Search for the biaxial strain in the (100) plane at which In2CdSe4 (I-4) reaches a given minimum direct gap

At which biaxial strain in the (100) plane does the minimum direct gap of In2CdSe4 (I-4) reach 0.849 eV, within 0.007 eV? Calculations with PBE in Quantum ESPRESSO answer this. Each run must use one of the following settings: 0, +1.2, +2.4 and +3.6 %.

The first run, at 0 %, gives 0.942 eV.

The value from the first run, made at an end of the range, is too high. The settings left all lie on one side. The next run uses +1.2 % and yields 0.903 eV.

From a straight line through the last two results, the target lies near +2.9 %. At +2.4 %, the closest available setting, the result is 0.865 eV.

Continuing in the same direction to +3.6 % gives 0.828 eV.

Neither of the neighbouring settings +2.4 % and +3.6 % gives a result within the tolerance, although 0.849 eV lies between their results. The nearer result is that of +2.4 %, 0.865 eV. The target would be reached at about +2.9 % on a straight line between them.